### The band gap of SiO2 (rutile) as the biaxial strain in the (001) plane is varied

Our question concerns SiO2 (rutile): what biaxial strain in the (001) plane brings its band gap to 5.371 eV, give or take 0.030 eV? To find out, we run PBEsol calculations in FLEUR. The set of possible settings is fixed: runs can be made at -2, -1, 0, +1 and +2 %, but not at any other value.

As a starting point we take −2 %, and the result is 5.717 eV.

Since the first run already sat at an end of the range and came out too high, the search can only move the other way. −1 % gives 5.538 eV.

The linear estimate based on the last two runs is about −0.1 %. Since 0 % is the nearest setting we have, we run there and find 5.368 eV.

This result is within the tolerance, which completes the search.

The following table gathers the runs just described, keeping the order in which they were done.

| strain (%) | band gap (eV) |
|---|---|
| −2 | 5.717 |
| −1 | 5.538 |
| 0 | 5.368 |